Finding the biaxial strain in the (001) plane that gives AlIn4N5 (C2/m) a chosen strain normal to the plane

The task is to find the biaxial strain in the (001) plane at which AlIn4N5 (C2/m) has a strain normal to the plane of −1.562 %, to within 0.200 %. The calculations use MACE-MPA-0+D3(BJ) in MACE 0.3.16. Only the following settings are available for runs: -2, -1, +1 and +2 %.

A first calculation at −2 % yields 1.778 %. At this stage the value is too high. Physics helps with the next step: a crystal that is stretched in a plane usually gets thinner across it. We therefore choose +1 %, which gives −0.770 %. Drawing a straight line through the last two results, we expect the target near +1.9 %. We run at +2 %, the closest setting available, and obtain −1.486 %. We have reached the target of −1.562 % within the tolerance, which ends the search.